The target was a formation energy of −1.29 eV/atom, within 0.06 eV/atom, among 11 crystals that contain indium. Each candidate was calculated separately with PBEsol in CP2K 2026.2.

Earlier calculations had already given the volume per atom of every candidate. These values were as follows.

| candidate | structure | volume per atom (Å³) |
|---|---|---|
| CaInGe | P-62m | 24.633 |
| In5BiSb3P | R3m | 34.107 |
| InCd3 | Cu3Au type | 22.372 |
| In2O3 | C2/m | 13.452 |
| ScIn3O6 | R3 | 12.645 |
| LuInN2 | P4/mmm | 13.049 |
| CsRbIn2Cl6 | F-43m | 32.166 |
| Ga2In5Sb7 | R3m | 33.912 |
| ScInN2 | Pmm2 | 12.029 |
| Al4In2Sb4AsP | Cm | 29.016 |
| YSc2InN4 | P2/m | 12.401 |

For crystals that contain indium, earlier results showed that the formation energy was mostly higher where the volume per atom was larger. The search made use of this. The first candidate, CsRbIn2Cl6, gave a formation energy of −1.47 eV/atom. The value lay below the target. In5BiSb3P, with a larger volume per atom of 34.107 Å³, was calculated next and gave 0.00 eV/atom. The linear estimate from the last two results pointed to a volume per atom of about 32.404 Å³, and Ga2In5Sb7, whose volume per atom was 33.912 Å³, came closest of the remaining crystals. It gave −0.07 eV/atom. The search was stopped at this point. Judged by the results and by the rule behind the search, the crystal sought should have had a volume per atom from 32.166 Å³ to 33.912 Å³. None of the untried candidates lay within these bounds. The closest value recorded, −1.47 eV/atom, belonged to CsRbIn2Cl6.